This search targets a density of 2.893 g/cm³, within 0.007 g/cm³, for Mg6SiGeSn (Imm2), varying the biaxial strain in the (010) plane. All runs use PBE in VASP. Runs can be performed at 0, +0.8, +1.6 and +2.4 %, and at no other setting.

A first calculation at +1.6 % gives 2.838 g/cm³. It is known that stretching a crystal usually lowers its density. As the value was too low, the search moved to +0.8 %, and the result was 2.871 g/cm³. A straight line through the last two runs reaches the target at about +0.27 %. The nearest available setting is 0 %, which gives 2.906 g/cm³. The search ends without a match. The settings 0 % and +0.8 % are adjacent, and their results bracket the target of 2.893 g/cm³, yet both fall outside the tolerance. The closest result, 2.906 g/cm³, belongs to 0 %. A straight line between the two results meets the target at approximately +0.30 %.